At what biaxial strain in the (001) plane does BaSrTi2O6 (Cm) get a density of 5.442 g/cm³, within 0.020 g/cm³? Calculations with PBEsol in VASP answer that. Settings other than 0, +1.5, +3 and +4.5 % could not be run, so only those values are covered.

First try: +1.5 %, which gives 5.552 g/cm³. Given that stretching a crystal usually lowers its density and that the result is too high, +4.5 % is next. That run returned 5.338 g/cm³.

Based on a straight line through the previous two runs, about +3.0 % should do it. Running at +3 %, the nearest option, gives 5.444 g/cm³. With that, the target is met within tolerance and no further runs are needed.

For reference, this table lists every run from the steps above, in order.

| strain (%) | density (g/cm³) |
|---|---|
| 1.5 | 5.552 |
| 4.5 | 5.338 |
| 3 | 5.444 |